**Strain along [001] under uniaxial stress needed for a chosen density in Ti2TaCrC4 (Cmmm)**

We look for the strain along [001] under uniaxial stress at which Ti2TaCrC4 (Cmmm) has a density of 7.756 g/cm³. A deviation of up to 0.009 g/cm³ is accepted. Each run is a PBE calculation with GPAW. The list of possible settings is fixed: -2, -1, 0, +1 and +2 %. Runs at other settings are not possible.

The first run, at +1 %, gives 7.710 g/cm³. So far the result is too low. From physics, stretching a crystal usually lowers its density. The next setting is chosen on the side this points to. -1 % gives 7.801 g/cm³. A straight line through the last two runs reaches the target at about 0.0 %. The nearest available setting is 0 %, which gives 7.756 g/cm³. The result falls within the tolerance. The search is done, with three runs in total.

The runs above are summed up in the next table. Rows follow the order of the runs.

| strain (%) | density (g/cm³) |
|---|---|
| 1 | 7.710 |
| -1 | 7.801 |
| 0 | 7.756 |